For GeSb2Te3Se (single layer), I searched for the strain along the line at right angles to a shortest lattice vector under uniaxial stress that sets its film height to 10.71 Å, within 0.01 Å, using MACE-MPA-0 in MACE 0.3.16. The settings available to me were limited to 0, +1.2, +2.4 and +3.6 %.

I started at 0 % and got 10.80 Å. At the edge of the available range, the first setting gives a value above the target. The search is thus restricted to one side. Setting +1.2 % is tried next and yields 10.75 Å. Drawing a straight line through the last two results, I expect the target near +2.2 %. I ran the closest available setting, +2.4 %, and got 10.71 Å. This is within the tolerance, so the search is over.